For SrHfO3 (Imma), we look for the biaxial strain in the (001) plane that gives a volume per atom of 14.06 Å³ within 0.06 Å³. The volume per atom is calculated with WC, using SIESTA 5.4.2. The available settings are -3, -1.5, 0, +1.5 and +3 %. Values between them cannot be run.

Run 1 is at -1.5 % and gives 13.23 Å³. At this point the result is too low. It is known that stretching a crystal usually gives it more volume. Applying this, the next setting is +1.5 %, and the run gives 13.78 Å³. The linear estimate from the last two runs is about +3.0 %. At +3 %, the nearest available setting, the result is 14.05 Å³. With 14.05 Å³ at +3 %, the target of 14.06 Å³ is met.